Choice of share of Nb replaced by Ta for a target density of HfNb3O8 (Pmmm)

We search for the share of Nb replaced by Ta that brings the density of HfNb3O8 (Pmmm) to 7.822 g/cm³, within 0.200 g/cm³, using PBEsol calculations in VASP. Runs can be made at 0, 33.3, 66.7 and 100 % and at no other settings.

At 0 %, the first run yields 6.822 g/cm³. With the value of the first run too low at the extreme setting, the search can proceed in one direction only. It continues with 66.7 %, giving 8.854 g/cm³. The last two runs, joined by a straight line, point to about 33 %. The nearest setting, 33.3 %, gives 7.843 g/cm³. This lies within the tolerance, and the search is complete.